I search for the biaxial strain in the (010) plane at which the volume per atom of Ti2NbCo8W (Pmm2) comes to 11.96 Å³, accepting a deviation of 0.02 Å³. Each run is a PBEsol calculation in VASP 6.6.1. Only the following settings can be computed: -1, 0, +1 and +2 %.

A first run at +2 % yields 12.10 Å³. With the value too high, I use the fact that stretching a crystal usually gives it more volume and pick 0 % next. This gives 11.80 Å³. I draw a straight line through the last two results. It meets the target near +1.1 %, so I run at +1 %, the closest setting, and get 11.95 Å³. The result lies within the tolerance, and I end the search.